Finding the strain along [010] under uniaxial stress that gives TiTa3Si8 (C222) a chosen volume per atom

We look for the strain along [010] under uniaxial stress at which the volume per atom of TiTa3Si8 (C222) reaches 14.55 Å³ within 0.01 Å³, and answer this with LAK calculations in VASP 6.6.1. Calculations are possible at -2.4, -1.2, 0, +1.2 and +2.4 % and at no intermediate or further settings.

The first run, at 0 %, gives 14.59 Å³. The current result is too high. It is known that stretching a crystal usually gives it more volume. The search accordingly steps to -1.2 %, where the value becomes 14.55 Å³. The value falls within the tolerance, and the search concludes here.